**Which of the crystals of space group P4mm has the wanted minimum direct gap**

The aim is to find, among 9 crystals of space group P4mm, one with a minimum direct gap of 3.7 eV, within a tolerance of 0.1 eV. The calculations use r2SCAN+D3(BJ) in GPAW 26.7.0 and are done one candidate at a time.

The formation energy of each candidate is known from earlier calculations and is listed below.

```
candidate  formation energy (eV/atom)
MgTiO3                        −2.9847
MgTiSe3                       −0.9731
MgTiS3                        −1.2909
MgGeO3                        −2.0766
CdSnO2                        −1.1250
ZnSn5O6                       −1.3433
MgSn3O4                       −1.6495
Ca2H2BrCl                     −1.7293
ZnSnO2                        −1.2699
```

The choice is guided by what earlier results show for crystals of space group P4mm: where the formation energy is higher, the minimum direct gap is mostly smaller.

We start with MgTiS3. Its minimum direct gap is 1.7 eV.

Since the value falls short of the target, MgGeO3 was taken next because of its lower formation energy of −2.0766 eV/atom. The result is 3.3 eV.

Too low. Moving to a lower formation energy, the search takes MgTiO3, at −2.9847 eV/atom, which returns 3.7 eV.

This crystal meets the target of 3.7 eV, and the search stops after three runs.